For RbAlSiO4 (P6_3), the strain along [11-20] under uniaxial stress is varied until the minimum direct gap comes to 4.444 eV within 0.010 eV. Runs use Quantum ESPRESSO with LDA. Crystal structures come from a prior relaxation with PBE. The available settings are -3, -1.5, 0, +1.5 and +3 %. Runs at other settings are not possible.

The first run, at 0 %, gives 4.335 eV.

The value is too low. With only one run the direction is unknown, so the next run probes -1.5 % and gives 4.390 eV.

The linear estimate from the last two runs is about -3.0 %. The next run uses the nearest available setting, -3 %, and gives 4.438 eV.

With this result inside the tolerance, the search for 4.444 eV is complete.